Goal: a lattice parameter a of 3.8045 Å for Zn5CdS6 (P3m1), within 0.0010 Å, by adjusting the pressure. Calculations: PET-OMAD-S, UPET. Runs are possible at 0, 0.5, 1 and 1.5 GPa and at no other settings.

The first run, at 0 GPa, gives 3.8313 Å. The result so far is too high. Since pressure usually shortens the lattice parameters, I moved to 0.5 GPa, which gives 3.8220 Å.

A straight line through the last two runs reaches the target at about 1.44 GPa. The nearest setting available is 1.5 GPa, which gives 3.8044 Å. That is close enough to 3.8045 Å, so I ended the search here.

The table below lists every run from this page in the order they were done.

| pressure (GPa) | a (Å) |
|---|---|
| 0 | 3.8313 |
| 0.5 | 3.8220 |
| 1.5 | 3.8044 |